This memo describes a search among 12 films that contain potassium for a crystal whose electron affinity is 1.13 eV, within 0.10 eV. Each candidate is calculated in turn with r2SCAN in VASP 6.6.1. All calculations used structures that had been relaxed beforehand with PBE. The table below lists the band gap of every candidate, taken from earlier calculations.

| candidate | crystal structure | film | band gap (eV) |
|---|---|---|---|
| KF(001) | rock salt | 16.3 Å | 6.0 |
| KAlMo2O8(10-10) | P-3m1 | 9.7 Å | 0.7 |
| K2SiHF5(110) | – | 12 Å, H at the surface | 5.6 |
| K2SiF6(110) | Fm-3m | 8.8 Å | 7.7 |
| KNaSe(100) | Pnma | 8.1 Å | 2.1 |
| K3P(0001) | P6_3/mmc | 20.3 Å | 0.5 |
| KSbS2(001) | C2/c | 14.8 Å | 1.6 |
| K2Si2Pb2O7(10-10) | P-3 | 14.9 Å | 3.5 |
| KI(110) | CsCl type | 12.3 Å | 3.8 |
| K2IBr(110) | P4/mmm | 14.8 Å | 4.0 |
| KCaCO3F(11-20) | P-6m2 | 7.7 Å | 4.5 |
| KNaCl2(11-20) | R-3m | 10.6 Å | 5.1 |

Since earlier results for films that contain potassium mostly pair a larger band gap with a smaller electron affinity, the band gap of each candidate serves as a guide to its electron affinity.

We start with KAlMo2O8(10-10), which gives 5.84 eV. That is too high. A candidate with a larger band gap is needed, so K2SiF6(110) (7.7 eV) comes next and gives 1.08 eV. This is the crystal the search was looking for.